For CoNiCu (Imm2) we are looking for the biaxial strain in the (100) plane that gives a volume per atom of 10.7 Å³, with a tolerance of 0.1 Å³. The calculations use SevenNet-l3i5 in SevenNet 0.13.0. The list of possible settings is short: -1.5, 0, +1.5 and +3 %. Nothing outside that list can be run.

The first run is at 0 %, and it gives 10.9 Å³. The value so far is too high. We know that stretching a crystal usually gives it more volume, so the next setting should be on the side this points to. That is -1.5 %, and it gives 10.7 Å³. That is within the tolerance of the target, so the search ends here.